At which biaxial strain in the (001) plane does the minimum direct gap of Al2Ga2As3P (P-4m2) reach 1.18 eV? A deviation of 0.01 eV is allowed. The runs use optB88-vdW in VASP. The crystal structures were relaxed beforehand with r2SCAN. The settings at which a calculation may be performed are restricted to -1, -0.5, 0, +0.5 and +1 %.

At +0.5 %, the first run yields 1.16 eV. The value is too low. With one run, the direction is open. A second run at +1 % yields 1.11 eV. The result got worse. The search turns around to 0 %. The value there is 1.18 eV. This result is within the tolerance. In total the search used three runs.